We sought, among 11 crystals that contain cadmium, a crystal with an elastic constant C44 of 18.6 GPa to within 0.5 GPa. Candidates were calculated one after another with rev-vdW-DF2 using VASP. For each candidate, the mean nearest-neighbour distance is already available from earlier calculations and is given in the table below.

| candidate | mean nearest-neighbour distance (Å) |
|---|---|
| Cd3H4O5 (P-3m1) | 1.4309 |
| CdPb2Br6 (P3m1) | 2.9743 |
| CdPb2Cl6 (P3m1) | 2.8347 |
| CdIBr (P3m1) | 2.8920 |
| CdPb2I6 (P3m1) | 3.1728 |
| Al2CdSnO6 (P-3m1) | 1.9260 |
| CdO (wurtzite) | 2.2098 |
| Cd2TeSe (P4/mmm) | 2.9463 |
| CdTe (wurtzite) | 2.8427 |
| CdSe (NiAs type) | 2.8627 |
| CdSe (P6_3/mmc) | 2.6682 |

For crystals that contain cadmium, earlier results indicate that the elastic constant C44 is mostly lower where the mean nearest-neighbour distance is larger. The search made use of this relation. For CdSe (NiAs type), the first candidate, the calculation yields 6.3 GPa. To raise the result, we selected a crystal with a smaller mean nearest-neighbour distance: CdO, at 2.2098 Å. Its calculation yields 16.4 GPa. A straight line through the two most recent results meets the target at a mean nearest-neighbour distance near 2.0676 Å. The nearest remaining candidate, Al2CdSnO6 with 1.9260 Å, gives 59.1 GPa. The search concluded without a match. On the basis of the results obtained and the rule that guided the selection, the desired crystal should have a mean nearest-neighbour distance between 1.9260 Å and 2.2098 Å, but none of the untried candidates falls within this interval. The closest result was that of CdO, at 16.4 GPa.